# LiAlO2 (R-3m): finding the biaxial strain in the (0001) plane that gives a target minimum direct gap

This study searches for the biaxial strain in the (0001) plane that brings the minimum direct gap of LiAlO2 (R-3m) to 6.60 eV, to within 0.03 eV, using PBE calculations in Elk. The crystal structures used here had been relaxed beforehand with PBEsol. Only the settings -0.75, 0, +0.75 and +1.5 % were available for the runs.

The search begins at +1.5 %, with a result of 6.18 eV. The opening run sat at one end of the available settings, and the value it produced was too low. The remaining candidates all lie on one side, so +0.75 % comes next. Its result is 6.41 eV.

A straight line through the last two runs reaches the target at about +0.13 %. The nearest available setting is 0 %, which gives 6.59 eV. The value is close enough to the target, and the search ends after three runs.